The aim is to find the share of La replaced by Y that brings the entropy at 298 K of La (fcc) to 50.02 J/(K·mol of atoms) with a tolerance of 0.70 J/(K·mol of atoms). Calculations are carried out at the PBEsol level in Quantum ESPRESSO. The settings considered here are limited to 0, 25, 50, 75 and 100 %.

A first run is performed at 0 % and gives 58.96 J/(K·mol of atoms).

With the extreme setting yielding an excessive value in the first run, the remaining candidates all lie on a single side. The subsequent calculation at 25 % returns 53.72 J/(K·mol of atoms).

The last two runs, joined by a straight line, indicate a setting of about 43 %. The nearest available choice is 50 %, returning 50.27 J/(K·mol of atoms).

The target of 50.02 J/(K·mol of atoms) is reached at 50 %, where the value is 50.27 J/(K·mol of atoms). In total, three runs were needed.